The aim of this search is to find the share of Se replaced by S at which the lattice parameter c of CdHgTeSe (R3m) reaches 21.274 Å, within 0.020 Å. Each run is a Stillinger-Weber calculation in LAMMPS. Calculations are possible at 0, 33.3, 66.7 and 100 %. Settings in between these values are not covered.

The search starts at 33.3 %, where the result is 21.493 Å. This is above the target, and a single run does not show which way to move, so a second run is made at 100 %. It gives 21.265 Å. This result is within the tolerance, so the search ends here.